On the pressure required for a chosen mean nearest-neighbour distance in Mg2AsTe2 (P6_3/mmc)

The task is to determine the pressure that brings the mean nearest-neighbour distance of Mg2AsTe2 (P6_3/mmc) to 2.761 Å ± 0.005 Å, by calculations with TPSS in VASP 6.6.1. Only the settings 0, 1.5, 3 and 6 GPa can be computed.

The search begins at 0 GPa, which gives 2.854 Å. The value so far is too high. Since pressure usually brings the atoms closer together, the next setting is 1.5 GPa. It gives 2.823 Å.

The value moved toward the target without reaching it, so the search continues to 3 GPa. There the result is 2.800 Å. By a linear estimate from the two most recent runs, the target lies at about 5.5 GPa. At 6 GPa, the nearest available setting, the result is 2.759 Å. The target was 2.761 Å. This result is within the tolerance, so no further run is needed.